### Selecting among crystals of space group C2/m that contain nitrogen by their shear modulus

Our target is a shear modulus of 80 GPa, within 4 GPa, among 14 crystals of space group C2/m that contain nitrogen. Candidates are calculated one at a time with MACE-MPA-0 in MACE 0.3.16.

Each candidate's formation energy is already available from earlier calculations, and we list these values here.

| candidate | formation energy (eV/atom) |
|---|---|
| Ti5CN4 | -1.6300 |
| Y4AlN5 | -1.4652 |
| Ti2Ta4N3 | -1.0756 |
| Zr2Hf3TiN6 | -1.7711 |
| ZrHfN2 | -1.7883 |
| Ti2NbVN4 | -1.3787 |
| Zr6CN5 | -1.6345 |
| Hf6CN5 | -1.7253 |
| Sc6InN7 | -1.6410 |
| Sr2LaTaN4 | -1.0742 |
| Ta4Cr2N3 | -0.6827 |
| Ti6CN5 | -1.6593 |
| ZrTa2N3 | -1.2087 |
| Ti3Cr2N5 | -1.2535 |

For crystals of space group C2/m that contain nitrogen, earlier results indicate that the shear modulus is mostly lower where the formation energy is higher. We rely on this when choosing candidates. The search starts with Ti2NbVN4, which gives 129 GPa. Since the value is too high, the next candidate should have a higher formation energy. We chose Sr2LaTaN4, with -1.0742 eV/atom, and found 78 GPa. This meets the target of 80 GPa within the tolerance, so the search ends with this crystal.